Which of 11 crystals of space group R3 has a minimum direct gap of 4.348 eV, within 0.100 eV? This is found by calculations with PBE in VASP, one candidate at a time.

The mean atomic mass of each candidate is available beforehand. It is shown here.

```
candidate   mean atomic mass (u)
ZrFe2PbO6                   50.6
MgZnSi2O6                   24.2
BaZrFe2O6                   43.6
Sc3AlO6                     25.8
Al2GeSnO6                   34.1
NaLiTaNbS6                  49.6
Sc2GeSnO6                   37.7
Sc3Ga3WO12                  37.9
Li2SnTeO6                   35.6
LuAl2GaS6                   49.1
CaSc2ZrO6                   31.7
```

Earlier results are available for crystals of space group R3. They show that those with a higher mean atomic mass mostly have a smaller minimum direct gap, and the candidates are chosen accordingly.

A first calculation is made for MgZnSi2O6. It gives 4.464 eV. Too high a value is found. Next comes Sc3AlO6, whose mean atomic mass is higher, at 25.8 u. The result is 4.402 eV. This crystal meets the requirement. The search is finished after two runs.